**On the biaxial strain in the (010) plane required for a given density of Si3GeO8 (Immm)**

This problem asks for the biaxial strain in the (010) plane that brings the density of Si3GeO8 (Immm) to 4.779 g/cm³, within 0.020 g/cm³. Each run is a PET-OMat-S calculation in UPET. The settings for which runs can be made are limited to -1.5, 0, +1.5 and +3 %. Values between or beyond these cannot be calculated.

Starting at 0 %, the calculation gives 4.661 g/cm³.

The result so far is too low, and since stretching a crystal usually lowers its density, the setting −1.5 % is the appropriate next step. It gives 4.779 g/cm³.

This result is acceptable within the tolerance, which ends the search.